**Finding the biaxial strain in the (001) plane at which Fe6Co5Ni (Cmmm) has a desired volume per atom**

The aim was to find the biaxial strain in the (001) plane at which Fe6Co5Ni (Cmmm) attained a volume per atom of 10.964 Å³ within 0.006 Å³. Calculations were performed with PBEsol in the unnamed code. Only the settings -1, -0.5, 0, +0.5 and +1 % were available for the calculations.

The search began at 0 %, which gave 10.988 Å³. Because stretching a crystal usually gives it more volume and the last result was too high, the search proceeded to -0.5 %. This run gave 10.960 Å³. The target of 10.964 Å³ was thus met within the tolerance, and no further runs were made. From interpolation between the runs, the exact target of 10.964 Å³ was estimated at about -0.429 %.